### Crystals of space group Pmn2_1 screened for maximum zone-centre phonon frequency without LO shift

Target: a maximum zone-centre phonon frequency without LO shift of 952.88 cm⁻¹, within 30.00 cm⁻¹. Candidates: 14 crystals of space group Pmn2_1. Method: SevenNet-0 in SevenNet, one candidate per run. Values of mean nearest-neighbour distance for each candidate, from earlier calculations, are listed below.

```
candidate,mean nearest-neighbour distance (Å)
CoRuSiGe,2.380
Ti2Co2SiGe,2.407
PbSO4,1.661
YTaO4,1.961
In2SeS,2.606
LiAgCl2,2.449
Mo2AsP,2.494
NiPdGe2,2.454
MgCuO2,1.975
PdRuSiGe,2.442
YTi2AgO6,1.988
MnCoB2,1.954
Tl2Ag2AsCl,2.677
IrRuSiGe,2.449
```

Among crystals of space group Pmn2_1, a larger mean nearest-neighbour distance has mostly been found together with a lower maximum zone-centre phonon frequency without LO shift in earlier results. This trend is used to select candidates.

First run: LiAgCl2, with a maximum zone-centre phonon frequency without LO shift of 325.26 cm⁻¹. Below target. Next is PbSO4, with a smaller mean nearest-neighbour distance (1.661 Å). Result: 1046.94 cm⁻¹. Since the value is above the target, YTaO4 is chosen next for its larger mean nearest-neighbour distance of 1.961 Å. It yields 939.92 cm⁻¹. With this result the target of 952.88 cm⁻¹ is met. This is the crystal sought.